Here the task is to find the biaxial strain in the (0001) plane that brings the density of AlBN2 (P3m1) to 3.50 g/cm³, with a tolerance of 0.01 g/cm³. The runs are done with LAK in VASP 6.6.1. Keep in mind that the only settings I am able to compute are -3.6, -2.4, -1.2 and 0 %.

The first run, at 0 %, gives 3.29 g/cm³. I have a value that is too low. Because stretching a crystal usually lowers its density, the next setting to try is -1.2 %, and it yields 3.36 g/cm³. If the value changed linearly, the target would be reached at about -3.6 %. The closest available setting is -3.6 %. It gives 3.50 g/cm³. This is near enough to 3.50 g/cm³, and the search is finished.